We're looking among 10 crystals that contain tin for one with a maximum zone-centre phonon frequency without LO shift of 143 cm⁻¹, give or take 20 cm⁻¹. Each candidate is calculated with PET-OMat-S in UPET, one after the other.

So before starting, here is the volume per atom of each candidate, as found in earlier calculations.

| candidate | volume per atom (Å³) |
|---|---|
| Ge4Sn (I-4m2) | 26.367 |
| SrSnSe2 (R-3m) | 30.033 |
| Sc6SiSnB (P-6) | 20.147 |
| HfSnC2 (P3m1) | 16.213 |
| Y2ZnSnS6 (P-6m2) | 24.349 |
| K2WSnO6 (Fm-3m) | 13.234 |
| MgSn3 (P6_3/mmc) | 26.073 |
| InNiCuSn (Pmm2) | 17.784 |
| In2NiSn (Heusler) | 21.974 |
| Mg4SnSe3S2 (R-3m) | 21.066 |

We can lean on what is known for crystals that contain tin. There, those with a larger volume per atom have mostly shown a lower maximum zone-centre phonon frequency without LO shift, and this guides the choice.

The first candidate is Y2ZnSnS6, which gives 343 cm⁻¹. Since that's too high, we look for a larger volume per atom. For SrSnSe2 the volume per atom is 30.033 Å³, and the result is 143 cm⁻¹. That is within the tolerance, so this crystal is the one we were looking for, found after two runs.